### Selection of a crystal from films with (10-10) faces for a set surface energy

To identify which of 14 films with (10-10) faces had a surface energy of 2.374 J/m² within 0.100 J/m², the candidates were calculated individually with PET-OMat-S in UPET.

The table below gives the mean nearest-neighbour distance of every candidate, as known from previous calculations.

```
candidate	crystal structure	film	mean nearest-neighbour distance (Å)
Al2Cu(10-10)	CdI2 type	7.4 Å	2.50
ZrTiN2(10-10)	R-3m	5.3 Å	2.01
Ta2NbN3(10-10)	P-62c	13.5 Å	2.06
Ta2VC3(10-10)	P-3m1	8.1 Å	2.05
TaC(10-10)	P6_3mc	14.7 Å	2.06
AlNi(10-10)	R-3m	6.2 Å	2.42
Ba2SrPt3Sb3(10-10)	R32	6.8 Å	2.83
ZnSe(10-10)	wurtzite	10.4 Å	2.43
ReB2(10-10)	P6_3/mmc	7.6 Å	1.91
Ni(10-10)	hcp	4.2 Å	2.41
TiNbAl2Ru4(10-10)	R-3m	3.7 Å	2.47
Ga5InAs3P3(10-10)	P31m	18.1 Å	2.42
LaZnNi(10-10)	P-62m	6.3 Å	2.67
Co3Ni2Ir(10-10)	P-3m1	4.4 Å	2.37
```

Earlier work on films with (10-10) faces had shown a general tendency for a larger mean nearest-neighbour distance to accompany a lower surface energy, and the search followed this tendency.

1. The first candidate was TaC(10-10), whose surface energy came out as 1.807 J/m².
2. As the value fell short of the target, the next candidate was ReB2(10-10), whose mean nearest-neighbour distance was smaller at 1.91 Å. The result was 3.103 J/m².
3. A straight line through the last two results put the target at a mean nearest-neighbour distance of about 1.99 Å. Of the candidates left, ZrTiN2(10-10) came nearest, at 2.01 Å, and it gave 2.431 J/m².

This result identified the crystal that had been sought, after three runs.